For WSe2 (single layer), the biaxial strain in its plane is sought at which the minimum direct gap equals 2.05 eV within 0.03 eV. The search uses GFN1-xTB as implemented in tblite. Calculations can be run only at the following settings: 0, +1, +2 and +4 %.

The search begins at +2 %, where the value is 1.75 eV. Since the result falls short of the target and one run alone cannot indicate the direction, a second run at 0 % is made. This gives 2.04 eV. This is within tolerance of the target, so the search ends here.